This part of the data set looks for a crystal among 13 films with (11-20) faces whose surface energy is 0.592 J/m², to within 0.050 J/m². Candidates are calculated one after the other with SevenNet-0+D3(BJ) in SevenNet.

Earlier calculations give the mean nearest-neighbour distance of each candidate, and these values are listed in the following table.

| candidate | crystal structure | film | mean nearest-neighbour distance (Å) |
|---|---|---|---|
| LiNbO3(11-20) | R3c | 5.2 Å | 1.8784 |
| AlInCdO4(11-20) | R3m | 5.0 Å | 1.9562 |
| Ga2CuAgO4(11-20) | P-6m2 | 4.5 Å | 1.8828 |
| MgZnO2(11-20) | P3m1 | 8.2 Å | 1.9372 |
| AlGa2Sb3(11-20) | P3m1 | 4.3 Å | 2.6318 |
| ZnCdSe2(11-20) | P3m1 | 4.1 Å | 2.4541 |
| AlGa3Sb2As2(11-20) | P3m1 | 6.3 Å | 2.4986 |
| GaIn4P5(11-20) | R3m | 8.3 Å | 2.4678 |
| ScAl3N4(11-20) | P3m1 | 8.0 Å | 1.8725 |
| MgCdS2(11-20) | R3m | 8.1 Å | 2.4256 |
| AlGaIn2O6(11-20) | R-3 | 5.3 Å | 1.9242 |
| NaYSO(11-20) | P3m1 | 6.4 Å | 2.2043 |
| MgSnO3(11-20) | R-3 | 10.6 Å | 2.0233 |

Among films with (11-20) faces, earlier results indicate that a larger mean nearest-neighbour distance mostly goes with a lower surface energy, so the search was steered by the mean nearest-neighbour distance of each candidate. The search starts with AlGaIn2O6(11-20), whose surface energy comes out at 0.989 J/m². To bring the value down, the search turns to NaYSO(11-20), which has a larger mean nearest-neighbour distance of 2.2043 Å. Its result is 0.586 J/m². The search ends with NaYSO(11-20), whose value of 0.586 J/m² meets the target after two runs in total.